This part of the work searches over pressure for TaNbW2 (F-43m) until its volume per atom matches 16.276 Å³ to within 0.030 Å³, using PBEsol calculations in GPAW. Only 0, 3, 6 and 12 GPa are open to us as settings for the runs.

We started at 0 GPa and got 16.453 Å³. So far the result is too high. Since pressure lowers the volume per atom, we moved to 6 GPa next, and that gave 16.091 Å³. From the last two points, a straight line hits the target at roughly 2.9 GPa. The closest setting on offer is 3 GPa, with a result of 16.267 Å³. We are now within the tolerance of the target, so no further runs are needed. In total the search took three runs.

For reference, the full set of runs follows in the order they were carried out.

| pressure (GPa) | volume per atom (Å³) |
|---|---|
| 0 | 16.453 |
| 6 | 16.091 |
| 3 | 16.267 |